**Finding the biaxial strain in the (0001) plane that gives SiGe2C (P3m1) a target mean nearest-neighbour distance**

Calculations with PET-MAD-S 1.6 in UPET are used to find out at which biaxial strain in the (0001) plane the mean nearest-neighbour distance of SiGe2C (P3m1) equals 2.0983 Å, to within 0.0020 Å. Calculations are possible at -1.5, 0, +1.5 and +3 %. Settings in between these values are not covered.

A first run is made at +1.5 %. It gives 2.1196 Å. The next setting follows from the fact that stretching a crystal usually moves its atoms apart. Since the value so far is too high, the run is made at -1.5 %, and the result is 2.0985 Å. That is close enough to the target of 2.0983 Å, and the search stops after two runs.